Which thickness of a film with (11-20) faces gives CoPdO2 (R-3m) a density of states near the Fermi level of 0.54 states/eV per atom? We accept results within 0.01 states/eV per atom. The calculations use Quantum ESPRESSO with PBE. Only a fixed set of settings can be used. These are 4.3, 5.7, 7.2 and 8.6 Å.

Our first calculation is at 5.7 Å. It yields 0.67 states/eV per atom. This lies above the target. A second run at 8.6 Å shows the direction. It gives 0.51 states/eV per atom.

The runs at 5.7 Å and 8.6 Å bracket the target. The next run is at 7.2 Å, in between. The result is 0.54 states/eV per atom. That is within the tolerance, so the search stops here.